We searched for the strain along [0001] under uniaxial stress that gave YAlIn2O6 (R3) a volume per atom of 12.60 Å³, within 0.01 Å³. The calculations used PBE in SIESTA. Runs were possible only at -0.8, 0, +0.8 and +1.6 %.

At 0 %, the first run gave 12.54 Å³. So far the result was too low. It is known that stretching a crystal usually gives it more volume. That pointed to +1.6 % as the next setting. The run gave 12.65 Å³. Fitting a straight line to the last two points gave about +0.87 %. At +0.8 %, the nearest available setting, the value was 12.59 Å³. That fell within the tolerance. No further run was needed.

The table shows each run in turn, from the first to the last.

```
strain (%)  volume per atom (Å³)
0                          12.54
1.6                        12.65
0.8                        12.59
```